For Si5Ge3Sn4 (Cm), a lattice parameter b of 4.042 Å is wanted, with a tolerance of 0.005 Å. The pressure is changed from run to run, and the lattice parameter b is calculated each time with PBEsol in VASP. Runs are restricted to a fixed set of settings, namely 0, 2, 4, 6 and 8 GPa.

The first run is made at 4 GPa, and a value of 4.074 Å is obtained.

A value that is too high has been obtained. As pressure usually shortens the lattice parameters, the next run is made at 6 GPa. This run yields 4.060 Å.

The next setting is found with a straight line through the last two runs, which meets the target at about 8.6 GPa. At 8 GPa, the nearest setting available, a value of 4.041 Å is obtained.

This is within the tolerance, so the search is complete.